At which pressure does CaVO3 (cubic perovskite) have a density of 4.400 g/cm³? A deviation of up to 0.009 g/cm³ is accepted. The search uses r2SCAN calculations run in VASP. Runs are possible only at the following settings: 3, 6, 9 and 12 GPa.

At 3 GPa, the first run gives 4.326 g/cm³.

The current value is too low. It is known that pressure raises the density. The next setting is chosen on that basis. The run uses 9 GPa. It gives 4.458 g/cm³.

By a straight line through the last two points, the target lies near 6.4 GPa. 6 GPa is the nearest setting available. It yields 4.395 g/cm³.

This lies within the tolerance. The search ends after three runs.